The biaxial strain in the (001) plane is to be found at which FeCo3 (C2/m) has a strain normal to the plane of 1.3 %, within 0.2 %. Calculations are done with PBEsol in VASP 6.6.1. Calculations are possible at -2.4, -1.2, +1.2 and +2.4 % and at no other setting.

The search begins at +2.4 %, which gives -2.6 %.

So far the result is too low. It is known that a crystal that is stretched in a plane usually gets thinner across it. The next setting was therefore -1.2 %, which gave 1.2 %. The target of 1.3 % is met within the tolerance. The search is complete after two runs.